## Tuning the lattice parameter c of ZrHf2TiO8 (Cm) through the pressure

Sought is the pressure at which ZrHf2TiO8 (Cm) has a lattice parameter c of 7.800 Å (within 0.003 Å). Calculations with PBEsol in Quantum ESPRESSO 7.5 are used for this. Runs can be performed at the following settings only: 0, 2, 4 and 8 GPa.

The first run is made at 0 GPa, and 7.862 Å is obtained. Because pressure usually shortens the lattice parameters, a value that is too high indicates on which side the next setting should lie. The setting 4 GPa was taken and yielded 7.828 Å. About 7.3 GPa is obtained as a linear estimate from the last two runs. 8 GPa is the nearest setting available, and 7.800 Å is found there. The search ends at 8 GPa, where 7.800 Å is obtained, after three runs.